## Searching crystals that contain lanthanum for a target mean nearest-neighbour distance

We calculate the mean nearest-neighbour distance of 14 crystals that contain lanthanum one by one with PET-OMat-S in UPET 0.3.1 until one reaches 2.767 Å within 0.050 Å. The table below lists the known mean atomic mass of every candidate.

| candidate | mean atomic mass (u) |
|---|---|
| LaSn3 (Cu3Au type) | 123.8 |
| LaGaAs (I-4m2) | 94.5 |
| La2FeCoO6 (P-1) | 48.9 |
| LaCl3 (P6_3/m) | 61.3 |
| KLaSn2O6 (Amm2) | 51.1 |
| La2TeO2 (I4/mmm) | 87.5 |
| La7Sc (P-6m2) | 127.2 |
| KLaCr2O6 (P4/mmm) | 37.8 |
| LaNi2Si3 (P6/mmm) | 56.8 |
| La2AlRu3 (R-3m) | 101.3 |
| LaTi2BiO6 (R32) | 54.0 |
| LaTiTaO6 (P312) | 51.5 |
| LaYAl4 (F-43m) | 56.0 |
| Li3La (Cu3Au type) | 39.9 |

Earlier results for crystals that contain lanthanum show that those with a higher mean atomic mass mostly have a larger mean nearest-neighbour distance. This guides the choice of candidates.

1. Our first calculation, for LaSn3, gives a mean nearest-neighbour distance of 3.406 Å.
2. To bring the result down, we take a crystal with a lower mean atomic mass, namely La2TeO2 at 87.5 u. Its result is 2.633 Å.
3. The last two results, joined by a straight line, point to a mean atomic mass of about 93.8 u. Among the candidates left, LaGaAs with 94.5 u is nearest, and its result is 2.762 Å.

We reach the target with LaGaAs, at 2.762 Å, after three runs.